# Finding the right pressure for a chosen lattice parameter c in HfSnSe3S (P3m1)

We set out to find which pressure gives HfSnSe3S (P3m1) a lattice parameter c of 11.31 Å, within 0.03 Å, by calculating with PBE+D3(BJ) in GPAW 26.7.0. The choice is limited, as the calculations can be carried out only at 0, 1.5, 3 and 4.5 GPa.

At 0 GPa, the starting point, the result is 11.98 Å. So far the value is too high. Since pressure usually shortens the lattice parameters, the next setting to try is 1.5 GPa, which gives 11.67 Å. A straight line through the last two runs reaches the target at about 3.2 GPa. The nearest available setting is 3 GPa, which gives 11.47 Å. If the last two results are joined by a straight line, the target lies at about 4.2 GPa. The nearest setting available, 4.5 GPa, gives 11.30 Å. Close enough to the target of 11.31 Å, that result ends the search.